Among 12 films that contain indium, a crystal with a surface energy of 0.59 J/m² (tolerance 0.06 J/m²) is sought. Candidates are calculated one after the other with PET-OMAD-S+D3(BJ) using UPET 0.3.1. Values of the mean nearest-neighbour distance are available for all candidates from earlier calculations. They are set out in the following table.

```
candidate       crystal structure    film  mean nearest-neighbour distance (Å)
Al2GaInN4(010)                 Cm   6.5 Å                                1.873
In5SbP4(11-20)                R3m   8.5 Å                                2.545
SrIn2P2(11-20)           P6_3/mmc   6.1 Å                                2.590
Ga3InN4(010)                   Cm   4.9 Å                                1.904
InP(10-10)               wurtzite  10.8 Å                                2.493
InAlN2(100)                Pna2_1   8.6 Å                                1.891
InAs(10-10)              wurtzite   3.7 Å                                2.594
Al3In2As5(100)               Imm2   8.3 Å                                2.469
YIn2N3(010)                  Immm   7.2 Å                                2.302
Al2InP3(11-20)               P3m1   5.9 Å                                2.360
In2S3(0001)                  R-3c   5.9 Å                                2.440
Al5InP6(010)                   Cm  17.6 Å                                2.349
```

Earlier results for films that contain indium show that a larger mean nearest-neighbour distance mostly goes with a lower surface energy. This is used to guide the choice of candidates.

The search is begun with Ga3InN4(010), for which 2.04 J/m² is obtained. The value exceeds the target. Next, InAs(10-10) is chosen for its larger mean nearest-neighbour distance (2.594 Å), and 0.64 J/m² is obtained. This is the crystal that was sought, and the search ends after two runs.